### A computational search of crystals of four elements for a specified mean nearest-neighbour distance

We search 9 crystals of four elements for one with a mean nearest-neighbour distance of 2.0357 Å to within 0.0200 Å, computing each candidate in turn with r2SCAN in GPAW.

The following table gives the known mean atomic mass of every candidate.

```
candidate	structure	mean atomic mass (u)
SrCa3Zn2As4	Amm2	63.83
Hf2MoCN2	P-3m1	82.16
Zn2GeSnP4	I-4	55.75
ScAl2InN4	I-4m2	33.72
Zn3Hg3Te5S	P3m1	122.33
Nb2V3WC3	R3	62.06
Ga5InAs3P3	Cm	65.09
Si3GeN4O2	P1	24.49
TlCuSeS	Pmm2	94.74
```

The choice of the next candidate follows a trend seen in earlier results for crystals of four elements: a higher mean atomic mass mostly accompanies a larger mean nearest-neighbour distance.

The first candidate is Zn3Hg3Te5S, with a mean nearest-neighbour distance of 2.6481 Å. The value is too high. Next comes SrCa3Zn2As4, with a lower mean atomic mass of 63.83 u, giving 2.5570 Å. The result exceeds the target. We turn to Si3GeN4O2, whose mean atomic mass is lower at 24.49 u, and obtain 1.6840 Å. The last two results, joined by a straight line, point to a mean atomic mass of roughly 40.34 u. ScAl2InN4, with 33.72 u, is nearest among those left and returns 2.0326 Å. With the target of 2.0357 Å met, this crystal is the one sought, found after four runs.